Which of 9 crystals that contain lutetium has a minimum direct gap of 4.48 eV, within 0.20 eV? I calculate the minimum direct gap one candidate at a time with PBE in VASP.

Earlier calculations give the mean nearest-neighbour distance of each candidate:

| candidate | structure | mean nearest-neighbour distance (Å) |
|---|---|---|
| Lu2In3N5 | Immm | 2.35 |
| SrLuCuS3 | Cmcm | 2.51 |
| LuAlO3 | R-3c | 1.95 |
| LuYAl2O6 | Pmma | 1.96 |
| LuBe2N2Cl | P-6m2 | 1.99 |
| LuScTa2Se8 | Cm | 2.53 |
| Li2LuInO4 | I-4m2 | 2.19 |
| LuScIn2O6 | P-3m1 | 2.14 |
| K2LaLuS4 | C2/m | 2.87 |

Earlier results for crystals that contain lutetium show that those with a larger mean nearest-neighbour distance mostly have a smaller minimum direct gap. I use this to guide the choice.

Starting with SrLuCuS3, I obtain 1.51 eV. Below the target, so the next candidate should have a smaller mean nearest-neighbour distance. LuAlO3, at 1.95 Å, gives 5.06 eV. A linear estimate places the target at about 2.04 Å in mean nearest-neighbour distance. Among the remaining crystals, LuBe2N2Cl (1.99 Å) is nearest. Its result is 1.65 eV. That is too low, so I turn to a crystal with a smaller mean nearest-neighbour distance: LuYAl2O6, at 1.96 Å. It gives 4.51 eV. This crystal fits the requirement. Search complete.